# Screening crystals of three elements by electronic permittivity

Which of 10 crystals of three elements has an electronic permittivity of 4.493, within 0.100? The electronic permittivity is calculated one candidate at a time with PBE+D3(BJ) in Quantum ESPRESSO. For each candidate, the minimum direct gap from earlier calculations is shown in the table.

```
candidate  structure  minimum direct gap (eV)
LiH2N            I-4                      3.8
AlOF            Pmmn                      5.5
AlPS4          P-42c                      2.8
Cd2I3Cl         R-3m                      1.9
MgB2F8         P-3m1                      8.3
Na2MgF4       I4/mmm                      6.0
Mg2CdCl6        C2/m                      4.2
LiHO          P4/nmm                      4.4
Mg2BrCl3        P3m1                      4.6
LiInBr4         Cmmm                      1.5
```

The choice is guided by earlier results for crystals of three elements. In these, the electronic permittivity is mostly lower where the minimum direct gap is larger. The first candidate is LiH2N. Its electronic permittivity comes out at 2.779. The value is below the target, so we pick a smaller minimum direct gap. LiInBr4 has 1.5 eV and gives 4.449. This crystal is the one that was looked for.